Among 13 crystals that contain oxygen, we look for a band gap of 3.5 eV within 0.2 eV. Candidates are run one after another, with r2SCAN+D3(BJ) in GPAW 26.7.0. Before the calculations, the structures were relaxed with r2SCAN. For all candidates, the mean atomic mass is known in advance:

| candidate | mean atomic mass (u) |
|---|---|
| CdAgHCO3 (P-6m2) | 40.2 |
| K2CaC2O6 (R-3m) | 21.7 |
| ZnCuO2 (P3m1) | 40.2 |
| CsCdAs3O6 (R3) | 51.5 |
| Si2GeSnO8 (C2) | 31.3 |
| Au2O (Pn-3m) | 136.6 |
| GaCuO2 (R-3m) | 41.3 |
| CsIO3 (R3m) | 61.6 |
| GeO2 (Fd-3m) | 34.9 |
| SiO2 (Fd-3m) | 20.0 |
| Sr2AlBiO6 (Fm-3m) | 50.7 |
| BAsO4 (I-4) | 25.0 |
| GeO2 (fluorite) | 34.9 |

Earlier results for crystals that contain oxygen show that a higher mean atomic mass mostly goes with a smaller band gap. This guides the choice.

We calculate BAsO4 first and get 5.5 eV. Since the result is too high, the next candidate has a higher mean atomic mass: CsCdAs3O6, at 51.5 u, giving 3.0 eV. A straight line through the last two results puts the target at a mean atomic mass of about 46.2 u. Of the remaining crystals, Sr2AlBiO6 comes nearest (50.7 u). It gives 1.0 eV. Sr2AlBiO6 goes the wrong way, against the rule of thumb. The mean atomic mass alone does not decide the result. Since the result is too low, the next candidate has a lower mean atomic mass: Si2GeSnO8, at 31.3 u, giving 4.2 eV. The value is above the target. We move to a higher mean atomic mass and try GaCuO2 (41.3 u), which gives 1.2 eV. Below target. GeO2 (Fd-3m) has a lower mean atomic mass, 34.9 u, and gives 3.6 eV. The target is met by GeO2 (Fd-3m), at 3.6 eV, after six runs.